# Tuning the density of MgZn2Cd3O6 (Cm) by biaxial strain in the (001) plane

We want the biaxial strain in the (001) plane at which MgZn2Cd3O6 (Cm) has a density of 5.643 g/cm³, with a tolerance of 0.004 g/cm³. Each run is a PBE calculation in GPAW 26.7.0. For this question, the set of allowed settings is fixed: -0.8, 0, +0.8 and +1.6 %.

The first run, at 0 %, gives 5.671 g/cm³. The next run uses +1.6 % and gives 5.624 g/cm³. This choice follows from two facts: the value so far is too high, and stretching a crystal usually lowers its density.

A straight line through the last two runs reaches the target at about +0.95 %. The nearest available setting is +0.8 %, and it gives 5.644 g/cm³. This result is within the tolerance, and the search ends after three runs.